For AlGaSbAs (R3m), the strain along [0001] under uniaxial stress that brings the minimum direct gap to 0.459 eV within 0.003 eV was sought through calculations with LDA in Quantum ESPRESSO 7.5. Only the values -2, -1, 0, +1 and +2 % can be sampled in the calculations.

The first run, at +1 %, gave 0.376 eV. As the value was too low and the direction of change was not yet known, a second run was made at -1 %. It gave 0.451 eV. The change was in the correct direction but insufficient. A run at -2 %, further along, gave 0.468 eV. The search ended without a suitable setting. The target of 0.459 eV lies between the results for the neighbouring settings -2 % and -1 %, but neither is within the tolerance. The closer of the two is -1 %, with 0.451 eV, and a straight line between the two results reaches the target at about -1.5 %.